**Thickness of a film with (100) faces as a means of setting the ionisation energy of WO3 (P4/ncc)**

At which thickness of a film with (100) faces does the ionisation energy of WO3 (P4/ncc) come to 8.538 eV, within 0.010 eV? This question is addressed by PBEsol calculations performed with the unnamed plane-wave code. Runs are available exclusively at 5.2, 7.9, 10.5 and 13.1 Å, and no intermediate settings were examined.

At 10.5 Å, the first run returns 8.598 eV.

The value is too high. Since one run alone does not show which way to proceed, a further run is made at 7.9 Å, which yields 8.541 eV. The target is reproduced within the tolerance, and the search terminates at this point.